A screen of single layers by electron affinity

The question here is which of 10 single layers reaches an electron affinity of 3.849 eV, within 0.070 eV. Candidates are calculated one after the other with LDA, using GPAW 26.7.0. Structural relaxation was done beforehand with rVV10, and the values here were calculated on those structures.

Earlier calculations give the band gap for every candidate, as shown in the following table.

\begin{tabular}{lr}
\hline
candidate & band gap (eV) \\
\hline
BN & 4.52 \\
FeCl3 & 0.19 \\
Cr2SiGeSe6 & 0.78 \\
HfIn2Se3 & 0.43 \\
SnSb2Te4 & 0.60 \\
TiGaCl6 & 0.24 \\
WMoTe4 & 1.01 \\
Ge3SnI8 & 1.89 \\
Al2Ge2Se5 & 0.18 \\
GeS & 1.63 \\
\hline
\end{tabular}

Within single layers, previous results show an opposite trend between the two properties: as the band gap increases, the electron affinity mostly decreases. The next candidate is chosen with this in mind. For the first candidate, WMoTe4, the calculation gives 4.053 eV. To bring the result down, the search picks a crystal with a larger band gap: Ge3SnI8 (1.89 eV). It gives 3.855 eV. This crystal meets the target of 3.849 eV, which ends the search.